Which of 8 crystals that contain phosphorus has a density of 5.2 g/cm³, within 0.3 g/cm³? The density is calculated with PBE in VASP 6.6.1 for one candidate at a time. The search can draw on the mean atomic mass of each candidate, already known and given in the table below.

```
candidate        mean atomic mass (u)
Ge3P4 (Cc)                         49
NbCuP2 (P4/mmm)                    55
Si4P (Pm-3m)                       29
Pb2P (P4/nmm)                     148
Ti3SbP (Pm-3m)                     59
Si2P (P-3m1)                       29
W3Sn2P (P6/mmm)                   137
PN (P6_3/mmc)                      22
```

Among crystals that contain phosphorus, a higher mean atomic mass has mostly gone together with a higher density in earlier results, and the choice of candidates follows this trend.

The calculation for the first candidate, Si4P, yields 2.4 g/cm³. Since the value is too low, Ti3SbP is chosen next for its higher mean atomic mass of 59 u. It yields 5.1 g/cm³. The result agrees with 5.2 g/cm³ within the tolerance, which identifies this crystal as the one sought.